Calculations with optB86b-vdW in VASP 6.6.1, done for one candidate at a time, are used to find which of 11 films with (100) faces has an ionisation energy of 5.22 eV, within 0.06 eV. Before these calculations, all structures had been relaxed with r2SCAN.

Earlier calculations give the following values of band gap for the candidates.

```
candidate,crystal structure,film,band gap (eV)
PbHBrO(100),Pnma,10.9 Å,2.79
AlInP2(100),P-4m2,10.0 Å,0.97
Al2BAsP2(100),I-4m2,7.3 Å,0.17
SnPb2Se3(100),I4/mmm,8.6 Å,0.84
Si3GeSn2(100),Imm2,"8.2 Å, H-capped",0.64
Li2MgZrO4(100),I-4m2,10.5 Å,3.09
Si3Ge(100),Pmn2_1,"7.8 Å, H-capped",1.72
Cd3SeS2(100),Imm2,10.4 Å,1.39
B3Sb2As(100),Imm2,7.2 Å,0.35
BaZn2P2(100),I4/mmm,7.9 Å,0.37
IrSnSe(100),P2_1/c,11.8 Å,0.18
```

Guiding the choice is a trend seen in earlier results for films with (100) faces: a larger band gap mostly goes with a higher ionisation energy. A first calculation, for BaZn2P2(100), yields an ionisation energy of 3.96 eV. The next candidate, Si3Ge(100), has a larger band gap (1.72 eV), as the last result was too low. It gives 4.96 eV. With the value below the target, PbHBrO(100) is tried next for its larger band gap of 2.79 eV. The result is 6.69 eV. Search outcome: the results so far and the rule guiding the search indicate that the wanted crystal should have a band gap between 1.72 eV and 2.79 eV. None of the untried candidates falls in that range. The closest value found was that of Si3Ge(100), at 4.96 eV, after three runs.